## A crystal with the wanted electron affinity among films with (11-20) faces

Which of the 12 films with (11-20) faces has an electron affinity of 4.37 eV, give or take 0.10 eV? I checked one candidate at a time with PBE calculations in GPAW 26.7.0.

The table below collects the band gap of the candidates from earlier calculations.

```json
[
  {"candidate": "MgCdSeS(11-20)", "crystal structure": "R3m", "film": "6.3 Å", "band gap (eV)": 2.175},
  {"candidate": "GeSnSe2(11-20)", "crystal structure": "R3m", "film": "6.2 Å", "band gap (eV)": 0.584},
  {"candidate": "Ge2SnPb3C2(11-20)", "crystal structure": "P3m1", "film": "4.1 Å", "band gap (eV)": 0.483},
  {"candidate": "In3AsP2(11-20)", "crystal structure": "P3m1", "film": "4.3 Å", "band gap (eV)": 1.731},
  {"candidate": "K2BrCl(11-20)", "crystal structure": "R-3m", "film": "4.6 Å", "band gap (eV)": 4.217},
  {"candidate": "In6BiSb3P2(11-20)", "crystal structure": "–", "film": "7 Å, P at the surface", "band gap (eV)": 0.416},
  {"candidate": "Si3GeSnC3(11-20)", "crystal structure": "P3m1", "film": "8.5 Å", "band gap (eV)": 0.183},
  {"candidate": "NaCr2HgSe4(11-20)", "crystal structure": "–", "film": "8 Å, Hg at the surface", "band gap (eV)": 0.168},
  {"candidate": "Mg2Zn8Se5S5(11-20)", "crystal structure": "–", "film": "8 Å, Se at the surface", "band gap (eV)": 2.433},
  {"candidate": "CdHg2S3(11-20)", "crystal structure": "P3m1", "film": "6.3 Å", "band gap (eV)": 1.141},
  {"candidate": "ZnCd2TeSe2(11-20)", "crystal structure": "P3m1", "film": "6.6 Å", "band gap (eV)": 1.491},
  {"candidate": "KNaY2F8(11-20)", "crystal structure": "–", "film": "8 Å, Na at the surface", "band gap (eV)": 6.421}
]
```

Among films with (11-20) faces, a larger band gap has mostly gone with a smaller electron affinity in earlier results. That steered which candidate I picked next. In3AsP2(11-20) came first and gave 3.56 eV. The value was below the target. Going to a smaller band gap meant In6BiSb3P2(11-20), at 0.416 eV, which gave 4.39 eV. Since this is within the tolerance, this crystal is the answer, found after two runs.